Which of 12 crystals that contain indium has a band gap of 1.223 eV, within 0.100 eV? We calculate band gap for one candidate at a time, at the LAK level with VASP.

For each candidate, the volume per atom from earlier calculations is shown below.

```
candidate          volume per atom (Å³)
GaIn3N4 (R-3m)                     12.1
TiInNi2 (Heusler)                  14.7
In2BiP (R3m)                       33.7
Ga2InN3 (Imm2)                     13.1
Al2GaInN4 (Cm)                     12.2
InNiAu2Sn (P3m1)                   21.4
ScInO3 (P3m1)                      12.1
LuScIn2N4 (Cm)                     12.9
Al2InSb3 (P3m1)                    32.9
Ga4InN5 (I-4m2)                    12.6
In2O3 (P-3m1)                      12.8
ScAlInN3 (P3m1)                    11.0
```

The choice of candidates relies on a trend from earlier results for crystals that contain indium: a larger volume per atom mostly goes with a smaller band gap.

1. We begin with Al2GaInN4, obtaining 2.424 eV.
2. Next is InNiAu2Sn, whose volume per atom of 21.4 Å³ is larger. Its result is 0.000 eV.
3. Following a straight line through the last two results points to a volume per atom of roughly 16.8 Å³. The nearest candidate, TiInNi2 with 14.7 Å³, gives 0.000 eV.
4. Since the value is too low, Ga4InN5 is tried next, having a smaller volume per atom of 12.6 Å³. It yields 1.547 eV.
5. A larger volume per atom is needed, and Ga2InN3 (13.1 Å³) is calculated next, returning 1.238 eV.

Since this agrees with the target of 1.223 eV, the search ends with this crystal.